At which strain along [001] under uniaxial stress does the density of SrCa3Hg2Sn2 (P-4m2) reach 5.872 g/cm³, within 0.008 g/cm³? We answer this with PBE calculations in the unnamed plane-wave code. Runs can be performed at -1.5, 0, +1.5 and +3 %, but not at any intermediate setting.

A first run at 0 % gives 5.932 g/cm³. Because stretching a crystal usually lowers its density, a value that is too high points toward +1.5 %. That run gives 5.876 g/cm³. That result meets the target of 5.872 g/cm³ within the tolerance, and we stop after two runs.